We want the band gap of Si (diamond) at 1.096 eV, within 0.009 eV. Calculations with SCC-DFTB in DFTB+ tell us which strain along [111] under uniaxial stress achieves this. Runs are available at -0.8, 0, +0.8 and +1.6 % and at no other setting, so the answer must be one of these.

We start with +0.8 % and obtain 1.187 eV. That is too high, and one run does not show which way to go, so we try 0 %. It gives 1.268 eV. The last two runs, joined by a straight line, put the target at about +1.70 %. We take +1.6 % as the nearest setting and find 1.092 eV. The result matches 1.096 eV within the tolerance, which ends the search.

We now collect the runs above in one table, keeping the order in which they ran.

```
strain (%)  band gap (eV)
0.8                 1.187
0                   1.268
1.6                 1.092
```